# Search over strain along [001] under uniaxial stress for a target minimum direct gap of Ba2HfTiO6 (Amm2)

The target is a minimum direct gap of 3.14 eV for Ba2HfTiO6 (Amm2), with a tolerance of 0.01 eV. The setting varied is strain along [001] under uniaxial stress, and each point is calculated with PBE in Quantum ESPRESSO. Runs are restricted to -2.4, -1.2, 0, +1.2 and +2.4 %, with no intermediate settings possible.

The search begins at 0 %, with a result of 3.21 eV. With the value too high and only one point so far, the next calculation is placed at +2.4 %, which yields 3.32 eV. A straight line through the last two runs reaches the target at about -1.5 %. The nearest available setting is -1.2 %, which gives 3.14 eV. This meets the target within the tolerance, which ends the search.